The task was to find the share of Ge replaced by Si at which the lattice parameter c of In2Ge2O7 (C2/m) reached 4.8919 Å, within 0.0030 Å. This was answered with calculations using PBEsol in the unnamed code. The available settings were 0, 10, 16.67 and 25 %, and no runs were made at other values.

The search began with a run at 10 % and a result of 4.9345 Å. The value was above the target. Since a single run gave no direction, we tried 0 % next, which gave 4.9605 Å. From the last two runs, a linear estimate placed the target near 26.4 %. We used the closest available setting, 25 %, and obtained 4.8917 Å. This was within the tolerance, and the search ended there.

The following table records every run, in the sequence in which it was done.

```
share replaced (%)   c (Å)
10                  4.9345
0                   4.9605
25                  4.8917
```